We searched 10 crystals that contain lithium for one with a mean nearest-neighbour distance of 2.083 Å, within 0.030 Å. Each candidate was calculated in turn with PET-MAD-S 1.6 in UPET 0.3.1. Below, the candidates are listed with their known mean atomic mass.

| candidate | mean atomic mass (u) |
|---|---|
| Li2Mg4GaAg (P4/mmm) | 36 |
| Li2CuN (P3m1) | 23 |
| LiGa2Pd (Heusler) | 63 |
| Li4Ge2Se5S (P1) | 50 |
| NaLi4F5 (R-3m) | 15 |
| Li6MgBr8 (Fm-3m) | 47 |
| Li3TaO4 (Pmn2_1) | 33 |
| Cs2LiScCl6 (R-3m) | 53 |
| LiScF4 (R-3m) | 21 |
| Li2O (rutile) | 10 |

We guided the choice by a trend seen in earlier results for crystals that contain lithium. Those with a higher mean atomic mass mostly show a larger mean nearest-neighbour distance.

The first calculation, for Li4Ge2Se5S, gives 2.382 Å. The result exceeds the target. Li2Mg4GaAg, with its lower mean atomic mass of 36 u, gives 2.849 Å. The result for Li2Mg4GaAg runs against the expected trend. So the mean atomic mass does not fully determine the outcome. To lower the result, we chose Li2O, whose mean atomic mass is lower (10 u). This gives 1.891 Å. A linear estimate places the target near a mean atomic mass of 15 u. The closest remaining candidate is NaLi4F5, with 15 u, which gives 2.051 Å. A straight line through the last two results puts the target at a mean atomic mass of about 16 u. Of the remaining candidates, LiScF4 comes nearest (21 u). It gives 2.097 Å. The result lies within the tolerance. This crystal is the one sought for a target of 2.083 Å, found after five runs.